We search 11 crystals of space group I4_1/amd for one with a minimum optical phonon frequency of 44.18 cm⁻¹, within 5.00 cm⁻¹. Each candidate is calculated in turn with r2SCAN in the unnamed plane-wave code.

The table below lists the bulk modulus of each candidate, taken from earlier calculations.

<table>
<tr><th>candidate</th><th>bulk modulus (GPa)</th></tr>
<tr><td>TiNbC2</td><td>290.0</td></tr>
<tr><td>HfO2</td><td>195.3</td></tr>
<tr><td>SnO2</td><td>165.8</td></tr>
<tr><td>ZrTiC2</td><td>239.5</td></tr>
<tr><td>WPbO4</td><td>71.0</td></tr>
<tr><td>TaBO4</td><td>299.4</td></tr>
<tr><td>HfTiC2</td><td>248.5</td></tr>
<tr><td>TiO2</td><td>199.4</td></tr>
<tr><td>TaGaO4</td><td>257.6</td></tr>
<tr><td>Co3Ni2Pt</td><td>223.5</td></tr>
<tr><td>HfNbC2</td><td>279.6</td></tr>
</table>

Among crystals of space group I4_1/amd, a higher bulk modulus has in earlier results mostly gone with a higher minimum optical phonon frequency, and we use this to pick the next candidate.

For SnO2, the first candidate, the minimum optical phonon frequency is 153.21 cm⁻¹. We need a lower value, so we choose WPbO4 with its lower bulk modulus of 71.0 GPa. It gives 46.50 cm⁻¹. So this is the crystal that matches the target of 44.18 cm⁻¹, and the search ends.